The task here is to find the biaxial strain in the (11-20) plane that brings the mean nearest-neighbour distance of Ni5Te8 (P-3m1) to 2.627 Å, with a tolerance of 0.001 Å. The answer comes from calculations with PBE using CP2K. Calculations are available only at the following settings: -0.8, 0, +0.8 and +1.6 %.

At 0 %, the first calculation gives 2.638 Å. The value so far is too high. Since stretching a crystal usually moves its atoms apart, the next setting should lie on the side this indicates, so we try -0.8 %. It gives 2.628 Å. The result lies within the tolerance, so no further runs are needed.